The biaxial strain in the (001) plane at which the band gap of Si5SnC6 (Pm) reaches 0.684 eV, within 0.010 eV, was determined from PBEsol calculations performed with GPAW. Only the settings -1.5, -0.75, 0, +0.75 and +1.5 % could be sampled in the calculations.

A first run at 0 % gave 0.813 eV.

As the result exceeded the target and one run does not indicate the direction, a second calculation was performed at +0.75 %, yielding 0.882 eV.

The target is reached at about -1.40 % according to a straight line through the last two results. At -1.5 %, the closest available setting, 0.682 eV was found.

The target of 0.684 eV is thus met within the tolerance, and the search was concluded after three runs.

For reference, the runs discussed above are tabulated below in the order in which they were made.

```
strain (%)  band gap (eV)
0                   0.813
0.75                0.882
-1.5                0.682
```